**Picking a crystal from crystals that contain lithium by its maximum zone-centre phonon frequency without LO shift**

Among 10 crystals that contain lithium, the search looks for one whose maximum zone-centre phonon frequency without LO shift comes to 511.66 cm⁻¹, give or take 20.00 cm⁻¹, calculating candidates one by one with PBEsol in the unnamed code. Previous calculations supply the starting point here, namely the mean nearest-neighbour distance of each candidate:

\begin{tabular}{lrr}
\hline
candidate & structure & mean nearest-neighbour distance (Å) \\
\hline
LiIn2AgTe4 & I-4 & 2.7445 \\
Li2WGeO6 & P4/m & 1.9757 \\
LiCo2Ge & Heusler & 2.3923 \\
Li3AlGa2O6 & P-31m & 2.0007 \\
LiScO2 & P4\_12\_12 & 1.9569 \\
Cs2LiYCl6 & Fm-3m & 2.7927 \\
LiNbO3 & P4mm & 1.9233 \\
Li2O & antifluorite & 1.9831 \\
LiGaMo2O8 & P-1 & 1.8021 \\
LiYS2 & I-42d & 2.4998 \\
\hline
\end{tabular}

Among crystals that contain lithium, the mean nearest-neighbour distance and the maximum zone-centre phonon frequency without LO shift tend to move in opposite directions in earlier results, so a larger mean nearest-neighbour distance points to a lower maximum zone-centre phonon frequency without LO shift. This helps decide where to look.

First in line is LiIn2AgTe4, with a calculated maximum zone-centre phonon frequency without LO shift of 325.27 cm⁻¹.

Since the value is below the target, the search moves to a crystal with a smaller mean nearest-neighbour distance, namely LiYS2 (2.4998 Å), which gives 329.06 cm⁻¹.

The result falls short, which calls for a crystal with a smaller mean nearest-neighbour distance. The choice falls on LiCo2Ge, at 2.3923 Å, and the calculation gives 510.65 cm⁻¹.

That falls inside the tolerance, so this is the crystal the search set out to find.